Finding the biaxial strain in the (111) plane at which CeO2 (fluorite) reaches a set static permittivity

Calculations with PBEsol in VASP determine at which biaxial strain in the (111) plane the static permittivity of CeO2 (fluorite) reaches 29.78, to within 0.20. Calculations are available only at -2, -1, 0, +1 and +2 %.

A first calculation at 0 % returns 28.20. Below the target, and with one run the way to go is unclear. The run at +2 % gives 29.79. The value falls within the tolerance, and no further runs are needed. Exactly 29.78 would follow at about +1.99 %, by interpolation between the runs.